For RbLaO2 (R-3m), the pressure that gives a c-axis lattice thermal conductivity at 300 K of 2.3 W/(m K), within 0.1 W/(m K), is sought with PBEsol calculations in VASP. Runs can be made at 0, 2.5, 5 and 7.5 GPa and at no other settings.

Run one: 2.5 GPa, with 3.2 W/(m K).

This is above the target. To find the direction, a second run follows at 5 GPa, giving 3.9 W/(m K).

The last two runs, joined by a straight line, point to about −0.7 GPa. 0 GPa is the closest available and gives 2.4 W/(m K).

The result lies within tolerance, and the search is complete after three runs.

The runs above, in sequence:

| pressure (GPa) | c-axis lattice thermal conductivity at 300 K (W/(m K)) |
|---|---|
| 2.5 | 3.2 |
| 5 | 3.9 |
| 0 | 2.4 |